We want the change in volume per atom of Ga4Sb3As (Cm) at -3.114 %, within 0.100 %. Calculations with LDA in SIESTA tell us which pressure achieves this. Here the calculation accepts only a few settings, namely 0.5, 1, 1.5 and 2 GPa.

A first calculation at 1 GPa gives -1.636 %.
Too high. With only one run we lack a direction, so we calculate at 2 GPa and find -3.140 %.
With this value inside the tolerance, the search is complete after two runs.